### Locating a wanted mean nearest-neighbour distance among crystals of space group Pmm2

This section searches 8 crystals of space group Pmm2 for one whose mean nearest-neighbour distance is 1.823 Å, within 0.030 Å. Each candidate is calculated in turn with LDA in VASP. The following table lists the candidates and their mean atomic masses, which are already known.

| candidate | mean atomic mass (u) |
|---|---|
| ZrTi2Pb3O9 | 63.5 |
| Ta2O5 | 63.1 |
| Cd4Te3S | 108.1 |
| Si3Sn4C | 71.4 |
| InB3PN3 | 27.5 |
| NbWSiC | 79.2 |
| Zr2HfTaNb4W4 | 137.4 |
| Ti2SnPb3O9 | 65.3 |

Among crystals of space group Pmm2, a higher mean atomic mass has mostly gone with a larger mean nearest-neighbour distance in earlier results, and the search uses this as a guide. The first candidate is Ti2SnPb3O9, and its mean nearest-neighbour distance comes out as 2.022 Å. This is too high, so a crystal with a lower mean atomic mass is next: Ta2O5, whose mean atomic mass is 63.1 u. It gives 1.925 Å. With the value too high, a candidate with a lower mean atomic mass follows. InB3PN3, whose mean atomic mass is 27.5 u, gives 1.570 Å. For reference, the mean atomic mass sought lies in the interval from 27.5 u to 63.1 u, as follows from the results so far and the rule used to choose candidates. The untried candidates all lie outside this interval. The search therefore closes without a match, and the closest computed value is 1.925 Å, for Ta2O5.